We seek a crystal among 10 crystals of space group P-4m2 with a band gap of 1.69 eV, within 0.10 eV. The band gap is computed for one candidate at a time. The calculations use PBE0 in PySCF. The crystal structures were relaxed beforehand with PBEsol. We already know the mean atomic mass of every candidate. The table lists these values.

```
candidate   mean atomic mass (u)
Hg2TeS                     140.2
GaInP2                      61.6
Al3InAs2P2                  50.9
Hg2TeSe                    151.9
HgCdSe2                    117.7
ZnCdTe2                    108.2
AlBAs2                      46.9
Ga2SbAs                     84.0
Ga2BiAs                    105.8
GaInSb2                    107.0
```

The choice rests on earlier results for crystals of space group P-4m2. There, a higher mean atomic mass mostly comes with a smaller band gap.

The search begins with Hg2TeS. It gives 0.00 eV. The value is too low. We choose Ga2SbAs, whose mean atomic mass is lower, at 84.0 u. It returns 1.17 eV. The last two results define a straight line. It reaches the target at a mean atomic mass of roughly 59.0 u. The nearest candidate left is GaInP2, at 61.6 u, which gives 2.42 eV. Final step: no candidate qualifies. The results so far call for a mean atomic mass between 61.6 u and 84.0 u. The search rule points to the same range. None of the candidates not yet tried lies there. Of all three runs, the closest result was 1.17 eV, for Ga2SbAs.